Target: a Fermi velocity of 4.19 ×10⁵ m/s ± 0.01 ×10⁵ m/s for TaNbRu2 (I4/mmm), by adjusting the pressure. Calculations: PBE, VASP 6.6.1. The calculations can be run at 0, 2.5, 5, 7.5 and 10 GPa and at no other settings.

We start at 2.5 GPa and obtain 4.11 ×10⁵ m/s. That is too low, and one run does not show which way to go, so a second run is made at 5 GPa. It gives 4.15 ×10⁵ m/s. The last two runs, joined by a straight line, point to about 7.5 GPa. The closest setting we can use is 7.5 GPa, giving 4.19 ×10⁵ m/s. With this result inside the tolerance, the search is complete.

For reference, the runs described above are listed here in order of execution.

```
pressure (GPa)  mean Fermi velocity (×10⁵ m/s)
2.5                                       4.11
5                                         4.15
7.5                                       4.19
```